### InNO4 (P3_221): matching a target minimum direct gap by adjusting the strain along [11-20] under uniaxial stress

This search asks which strain along [11-20] under uniaxial stress gives InNO4 (P3_221) a minimum direct gap of 1.78 eV, within 0.01 eV. The calculations are done with PBE in SIESTA 5.4.2. Runs can be done at -3, -2, -1 and 0 %, but not at any setting in between or beyond.

A first calculation at -2 % yields 1.82 eV.

We are above the target, and with only one run we cannot say which way to go. Trying -3 % gives 1.86 eV.

Drawing a straight line through the last two points puts the target near -1.0 %, so we run at -1 %, the closest setting available, and get 1.80 eV.

A linear estimate from the last two runs points to about -0.3 %. We use 0 %, the nearest setting we can run, and obtain 1.77 eV.

That is close enough to the target of 1.78 eV, so the search ends after four runs.